# AlAs (zinc blende): finding the biaxial strain in the (110) plane that gives a chosen band gap

For AlAs (zinc blende), the band gap depends on the biaxial strain in the (110) plane. Runs with PBEsol in VASP 6.6.1 are used to find where it equals 1.160 eV, within 0.040 eV. The available runs are limited to -4.5, -3, -1.5 and 0 %.

The search starts at 0 %, where the value is 1.338 eV. The opening run sat at one end of the range of settings. Its value is too high. This leaves only the settings on one side. The search continues with -1.5 %, which yields 1.133 eV. With this result the target is met within the tolerance. In total the search took two runs.